Matching a wanted minimum direct gap within crystals that contain tellurium

r2SCAN calculations in VASP, one candidate at a time, seek a minimum direct gap of 1.7 eV (within 0.1 eV) among 11 crystals that contain tellurium. Before these calculations, each structure was relaxed with PBEsol. Already known for all candidates is the mean atomic mass:

| candidate | structure | mean atomic mass (u) |
|---|---|---|
| Pb3TeSeS | I4mm | 143.4 |
| MgHg2Te2S | Imm2 | 118.8 |
| MgZnHg3Te5 | Cm | 132.9 |
| LiAuTe4 | P2/c | 119.1 |
| K2TeCl6 | Fm-3m | 46.5 |
| ZnTe | wurtzite | 96.5 |
| BeCd4Te3Se2 | Imm2 | 99.9 |
| Pb4Te2SeS | C2/m | 149.4 |
| CaTe | rock salt | 83.8 |
| Zn5TeSe4 | I-4m2 | 77.0 |
| MoTe2O9 | Cmmm | 41.3 |

Earlier results for crystals that contain tellurium show that a higher mean atomic mass mostly goes with a smaller minimum direct gap. This guides the choice among the candidates.

The first candidate is BeCd4Te3Se2, with a minimum direct gap of 1.2 eV.

Too low. Next is Zn5TeSe4, whose mean atomic mass is lower at 77.0 u, giving 1.6 eV.

The result is within the tolerance, and this crystal is the one sought.